Target: substitution energy of 2.569 eV, tolerance 0.070 eV, among 9 copper-doped crystals. Substitution energy is computed per candidate, using LDA in CP2K. Earlier calculations supply distance to the site's neighbours for all candidates, listed below.

| candidate | crystal structure | defect | mean distance to neighbours (Å) |
|---|---|---|---|
| Ge6Te5S | P1 | Cu-doped, cell of 24 atoms | 2.860 |
| CoNi3Si8 | Pmmm | Cu-doped, cell of 24 atoms | 2.360 |
| MgSc2Se4 | I4_1/amd | Cu-doped, cell of 28 atoms | 2.398 |
| GeSb2Te2S2 | R3m | Cu-doped, cell of 28 atoms | 2.681 |
| MoSe2 | P6_3/mmc | Cu-doped, cell of 24 atoms | 2.503 |
| NiSi2 | fluorite | Cu-doped, cell of 24 atoms | 2.368 |
| Sn2TeS | R-3m | Cu-doped, cell of 28 atoms | 2.741 |
| AlAs | zinc blende | Cu-doped, cell of 32 atoms | 2.357 |
| Sb | R-3m | Cu-doped, cell of 32 atoms | 2.847 |

For copper-doped crystals, a larger distance to the site's neighbours has mostly gone with a lower substitution energy in earlier results. That trend steers the selection.

Cu-doped CoNi3Si8 is run first and gives 2.017 eV. This lies below the target. A crystal with a smaller distance to the site's neighbours is tried next: Cu-doped AlAs, at 2.357 Å. The result is 2.589 eV. Target met. This crystal ends the search after two runs.